Which of 12 crystals that contain oxygen has a volume per atom of 14.58 Å³, to within 0.30 Å³? We calculate the volume per atom for one candidate at a time, using r2SCAN in VASP 6.6.1. The mean atomic mass is already known for every candidate and is listed in the table below.

| candidate | structure | mean atomic mass (u) |
|---|---|---|
| K2CO3 | P6_3/mcm | 23.0 |
| SiPbO4 | I-4 | 49.9 |
| LaInAg2Se2O2 | P4mm | 82.4 |
| MgTiO3 | R-3 | 24.0 |
| V2Mn2O7 | C2/m | 29.4 |
| La2Ti2O7 | Fd-3m | 44.1 |
| Zn3CdO4 | Amm2 | 46.6 |
| TiNi2O4 | spinel | 32.7 |
| CdMoSiO6 | P312 | 36.9 |
| GaTlAg2O4 | P-3m1 | 69.2 |
| Ba2TiPbO6 | P4/mmm | 62.6 |
| BaSrScBiO6 | R3 | 57.5 |

To guide the choice, we use what earlier results for crystals that contain oxygen show, namely that a higher mean atomic mass usually comes with a larger volume per atom. The search opens with La2Ti2O7, whose volume per atom is 12.89 Å³. Since the result is too low, we choose BaSrScBiO6, whose mean atomic mass of 57.5 u is higher. The calculation gives 14.39 Å³. We have therefore found the crystal we were looking for, after two runs in total.